Which of 10 crystals of space group P3m1 that contain silicon has a mean nearest-neighbour distance of 2.535 Å, within 0.030 Å? We calculate the mean nearest-neighbour distance one candidate at a time with PBE in CP2K. We already have the mean atomic mass for each crystal, listed below.

```
candidate  mean atomic mass (u)
SiGe7                        67
ZrNbSi                       71
HgSiPN                       68
SiSn2                        89
TiSiC2                       25
Si2GeC3                      27
SrAlSiH                      36
NbSiGeC                      51
NbMoSi                       72
SnGeSiC                      58
```

Among crystals of space group P3m1 that contain silicon, mean atomic mass and mean nearest-neighbour distance mostly rise together: a higher mean atomic mass tends to mean a larger mean nearest-neighbour distance. This guides our choice.

1. First candidate: HgSiPN, with 2.003 Å.
2. This is too low, so we pick a crystal with a higher mean atomic mass: SiSn2, at 89 u. It gives 2.659 Å.
3. Since the result is too high, the next candidate has a lower mean atomic mass: NbMoSi, at 72 u, giving 2.532 Å.

This crystal is the one we were looking for.